This report tracks a search: we vary the share of Zn replaced by Mg for Zn3CdO4 (Amm2) until its longitudinal speed of sound reaches 5.2 km/s within 0.1 km/s, calculating with MACE-MPA-0+D3(BJ) in MACE. At present the workflow accepts just the settings 0, 33.3, 66.7 and 100 %.

Our first run uses 66.7 % and returns 5.5 km/s. Since the value is too high and one point gives no direction, we make a second run at 100 %. It yields 6.0 km/s. A straight line through the last two runs reaches the target at about 47 %. The nearest available setting is 33.3 %, and it gives 5.2 km/s. This is within the tolerance, so the search ends.